# SnSeS (P3m1): setting minimum direct gap by number of layers

Goal: find the number of layers at which the minimum direct gap of SnSeS (P3m1) reaches 1.12 eV, within 0.02 eV. Calculations with RPBE+D3 in GPAW. All structures were relaxed with PBE+D3(BJ) before these calculations. The available settings are 1, 2, 3 and 4 layers, and no others can be run.

Run 1: 2 layers, result 1.29 eV. The value is above target. To find the direction, a second run at 1 layer gives 1.51 eV. Wrong direction. Switching to 4 layers gives 1.11 eV. The target is met within tolerance after three runs. No further runs.